## Search among crystals that contain carbon for a given formation energy

The task is to find which of 14 crystals that contain carbon has a formation energy of -0.71 eV/atom, within 0.05 eV/atom. The formation energy is calculated for one candidate at a time with PBE in CP2K. For each candidate, the volume per atom is available from earlier work and is summarised here.

```
candidate	volume per atom (Å³)
NbSi3Ge3C (R3m)	18.78
HfSi4Ge2C3 (I-4m2)	15.33
HfTiPC (P4/mmm)	14.39
TaNbC2 (P4/mmm)	11.23
HfTiC2 (P-6m2)	11.27
ZrC (rock salt)	13.17
TaWC2 (Imm2)	10.92
Si2Ge5C (P3m1)	20.09
Si7Ge2C (R3m)	18.97
TiCO4 (Cmmm)	8.56
HfSi2Ge2C (Imm2)	18.89
TaW2MoCN3 (P3m1)	10.44
Ti2VCN2 (C2/m)	9.51
Ta2NbCN2 (P3m1)	11.10
```

For crystals that contain carbon, previous results indicate that the formation energy is mostly higher when the volume per atom is larger. This is used to order the candidates.

First, NbSi3Ge3C was calculated, giving 0.35 eV/atom.

As the value is too high, the search moved to a smaller volume per atom, choosing HfTiC2 (11.27 Å³). The calculation gave -0.81 eV/atom.

The value lies below the target. The next calculation was for ZrC, which has a larger volume per atom (13.17 Å³), and the result was -0.94 eV/atom.

The result for ZrC moved away from the target, contrary to the rule of thumb. The volume per atom is evidently not the sole factor. The search continues. As the value is too low, the search moved to a larger volume per atom, choosing HfTiPC (14.39 Å³). The calculation gave -0.73 eV/atom.

This identifies the crystal in question, and no further candidates were examined.